**Search over biaxial strain in the (001) plane for a target volume per atom of GaCuW2O8 (P2)**

The aim is to find the biaxial strain in the (001) plane at which GaCuW2O8 (P2) has a volume per atom of 10.85 Å³ to within 0.04 Å³. Each run is a PBEsol calculation in the unnamed plane-wave code. Runs are restricted to -3, -1.5, 0, +1.5 and +3 %, with no intermediate settings possible.

A first calculation at 0 % returns 10.63 Å³. The value so far is too low. Since stretching a crystal usually gives it more volume, the next run uses +1.5 %, which gives 10.82 Å³. This is within the tolerance, so the search ends after two runs.